Calculations with rev-vdW-DF2 in VASP, performed for one candidate at a time, were used to find which of 13 point defects in crystals that contain tungsten has a change in volume per atom of 1.70 %, within 0.20 %. Below, the candidates are listed together with their distance to the site's neighbours, taken from earlier calculations.

```
candidate  crystal structure                                                                defect  mean distance to neighbours (Å)
NbWMo2S8                Pmm2                                            Bi-doped, cell of 24 atoms                             3.00
VWSe2S2                 P3m1                                             P-doped, cell of 24 atoms                             2.42
NbW3Se6S2               P3m1                                            Br-doped, cell of 36 atoms                             2.64
WMoTe4                 P-3m1                                            Cl-doped, cell of 36 atoms                             2.50
WMo3Te8                   Pm                                            Se-doped, cell of 24 atoms                             2.54
WMo3Te7S                P3m1                                                              11.1% Bi                             3.04
W4Te2SeS5                 Cm                                                              12.5% Ta                             2.49
WMoS4                  P-6m2  Nb-doped, +1.6% biaxial strain in the (0001) plane, cell of 24 atoms                             2.45
W4Te3Se5                  Cm                                                                 20% P                             2.40
TaWSeS3                 P3m1                                             P-doped, cell of 36 atoms                             2.43
WMoSe3S                 P3m1                                            Te-doped, cell of 24 atoms                             2.71
NbWMo2Se8              P-6m2                                            Bi-doped, cell of 36 atoms                             2.89
WMoTeSe3               P-3m1                                                              16.7% In                             2.85
```

Earlier results for point defects in crystals that contain tungsten show that those with a larger distance to the site's neighbours mostly have a larger change in volume per atom, and this trend guided the choice of candidates.

With Bi-doped NbWMo2S8 as the first candidate, the change in volume per atom is 4.13 %. Next, Te-doped WMoSe3S was chosen for its smaller distance to the site's neighbours of 2.71 Å, since the previous value was too high. It yields 1.63 %. With this result within the tolerance, the crystal meets the target of 1.70 %, and no further candidates were examined.